At which strain along [001] under uniaxial stress does SnSe2O6 (Pa-3) reach a uniaxial stress of 0.509 GPa, within 0.050 GPa? We answer that by running r2SCAN calculations in VASP. The runs are limited to -1.5, -0.75, +0.75 and +1.5 %, with nothing in between.

The first run, at -1.5 %, gives -0.521 GPa. The value so far is too low, and we know that more stretching needs more tensile stress. That points us to -0.75 %, which gives -0.270 GPa. The linear estimate from the last two runs puts the target at about +1.58 %. At +1.5 %, the nearest option, we get 0.486 GPa. So we're within the tolerance, and that ends the search.